The volume per atom of CaFeSi2O6 (C2/c) should come to 11.700 Å³, within 0.009 Å³. I searched for the strain along [001] under uniaxial stress that does this, using PET-OMat-S in UPET. The calculations can only be done at -2.25, -1.5, -0.75 and 0 %, so those are the values to pick from.

The first run, at 0 %, gave 11.773 Å³. The value is too high. From physics, stretching a crystal usually gives it more volume. So the next run uses -1.5 %. The result is 11.677 Å³. The target sits between what -1.5 % and 0 % gave. A run at -0.75 %, between them, gave 11.721 Å³. No setting hits the target. -1.5 % and -0.75 % sit next to each other, and 11.700 Å³ falls between their results. Neither is close enough. The best is -0.75 % at 11.721 Å³. Linear interpolation puts the target at about -1.11 %.